To determine at which thickness of a film with (010) faces the ionisation energy of ZrTiPb2O6 (Amm2) comes to 5.262 eV (within 0.020 eV), we performed a series of LDA calculations with CP2K. Prior to these calculations, all structures were relaxed with PBE. Runs can be carried out only at 4, 8, 12 and 16.1 Å, with no intermediate settings.

A first calculation at 12 Å gives a value of 5.668 eV.

Being too high, this value called for a second run to establish the direction, and at 16.1 Å we find 5.679 eV.

The last step went in the wrong direction, so the next run was made on the other side, at 8 Å, giving 5.452 eV.

Moving in the same direction to 4 Å, since the last step had not gone far enough, we find 5.258 eV.

This agrees with the target of 5.262 eV within the tolerance, and the search therefore ends here.